Search for a target band gap among crystals that contain scandium

The question considered is which of 13 crystals that contain scandium reaches a band gap of 4.3 eV, with a tolerance of 0.2 eV. The band gap is computed candidate by candidate, with PBEsol in GPAW. For reference, the formation energies of the candidates, taken from earlier calculations, are as follows.

```
candidate      structure  formation energy (eV/atom)
Sr2ScVO6            I4/m                     -3.0315
La2ScAlO6            R-3                     -3.4760
ScTaGe2O8          I-4m2                     -2.4053
ScTaO4             P-4m2                     -3.1316
ScPt           CsCl type                     -1.1932
Sc4Zn4Cd2PdPt         Cm                     -0.5123
Sc2GeS4            I-4m2                     -1.4323
ScAl2GaO6          P-3m1                     -2.8828
MgScHC            P4/mmm                     -0.3588
Sr2ScNbO6           I4/m                     -3.2257
YScTa2O8              P2                     -3.2693
Sc2BiP              R-3m                     -1.1342
ScB2              P6/mmm                     -0.8970
```

Among crystals that contain scandium, a higher formation energy has mostly gone with a smaller band gap in earlier results, and the search uses this as a guide.

The first calculation, for Sc2BiP, yields 0.0 eV. Too low, so the search moves to a lower formation energy. La2ScAlO6, with -3.4760 eV/atom, gives 4.4 eV. The search therefore ends with this crystal, having required two runs in total.